Finding the pressure that gives ScNbFe4 (P-6m2) a chosen density

The aim of this experiment is to find the pressure at which ScNbFe4 (P-6m2) has a density of 7.93 g/cm³, with a tolerance of 0.03 g/cm³. The runs use PET-OMat-S in UPET 0.3.1. We can perform runs at 0, 2.5, 5 and 7.5 GPa, but at no other settings.

The first run, at 0 GPa, gives 7.36 g/cm³.
The value so far is too low. Since pressure raises the density, the next run moves to 5 GPa, which gives 7.77 g/cm³.
A linear estimate from the last two points puts the target near 7.0 GPa, so the run is made at 7.5 GPa, the closest setting available, and gives 7.92 g/cm³.
This value satisfies the tolerance, so the protocol stops at this point.

For reference, every run from the steps above is collected here in the order it was made.

```
pressure (GPa)	density (g/cm³)
0	7.36
5	7.77
7.5	7.92
```